The shear modulus of 8 crystals of three elements is calculated one candidate at a time, with PET-OMAD-S in UPET 0.3.1, until one comes within 4.0 GPa of 45.2 GPa.

The mean nearest-neighbour distance of each candidate, known from earlier calculations, is listed in the following table.

| candidate | structure | mean nearest-neighbour distance (Å) |
|---|---|---|
| ZrHfN2 | P-6m2 | 2.253 |
| Li2MgIn | Heusler | 2.875 |
| AlIn3N4 | P3m1 | 2.052 |
| TaRh2Ir | P4/mmm | 2.726 |
| ScInNi2 | Heusler | 2.678 |
| Nb3B2C | Amm2 | 1.963 |
| Cd2PdPt | C2/m | 2.785 |
| ZrPtSi2 | Pmc2_1 | 2.540 |

Earlier results for crystals of three elements show that a larger mean nearest-neighbour distance mostly goes with a lower shear modulus. This tendency guided the choice of candidates.

TaRh2Ir is calculated first and gives 171.5 GPa.

The result lies above the target, so Li2MgIn, whose mean nearest-neighbour distance is larger at 2.875 Å, is calculated next. It yields 21.1 GPa.

A linear estimate from the last two results places the target near a mean nearest-neighbour distance of 2.851 Å. The closest remaining candidate is Cd2PdPt (2.785 Å), which gives 45.6 GPa.

Its value lies within the tolerance, and it is thus the crystal sought.